For ZrNbNi2 (Pm), the Fermi velocity depends on the strain along [010] under uniaxial stress. Runs with LDA in FLEUR MaX-R8.1 are used to find where it equals 2.139 ×10⁵ m/s, within 0.010 ×10⁵ m/s. A separate relaxation with r2SCAN supplied the crystal structures. Only the settings -3.6, -2.4, -1.2 and 0 % can be computed.

At 0 %, the calculation yields 1.882 ×10⁵ m/s. The opening run sat at one end of the range of settings. Its value is too low. This leaves only the settings on one side. The search continues with −2.4 %, which yields 2.024 ×10⁵ m/s. A straight line through the last two runs reaches the target at about −4.3 %. The nearest available setting is −3.6 %, and it gives 2.133 ×10⁵ m/s. The tolerance is satisfied. The search therefore ends.

For reference, the next table records every run in this section. The rows follow the order in which the runs were made.

<table>
<tr><th>strain (%)</th><th>mean Fermi velocity (×10⁵ m/s)</th></tr>
<tr><td>0</td><td>1.882</td></tr>
<tr><td>−2.4</td><td>2.024</td></tr>
<tr><td>−3.6</td><td>2.133</td></tr>
</table>